Calculations with LDA in the unnamed code search 8 crystals that contain nickel for a maximum zone-centre phonon frequency without LO shift of 365.66 cm⁻¹, within 6.00 cm⁻¹. One candidate is calculated at a time. The following table shows the volume per atom for each candidate, taken from earlier calculations.

```
candidate,structure,volume per atom (Å³)
GaNiAs,half-Heusler,14.713
MnAlNiRh,Pmmm,12.216
NiIrSi,half-Heusler,13.495
NiPt3,Cu3Au type,13.691
MnAlNiIr,Pmmm,12.361
MnGaNiRh,Pmmm,12.262
MnInNiRh,Pmmm,13.724
InNi4Sn2Sb,I4/mmm,16.788
```

For crystals that contain nickel, earlier results link a larger volume per atom with a lower maximum zone-centre phonon frequency without LO shift in most cases. The choice of the next candidate followed this rule. The search starts with GaNiAs. The result is 205.03 cm⁻¹. This falls short of the target. MnAlNiRh is chosen next, since its volume per atom of 12.216 Å³ is smaller. The result is 364.52 cm⁻¹. This is the crystal that was looked for. No further crystals were checked.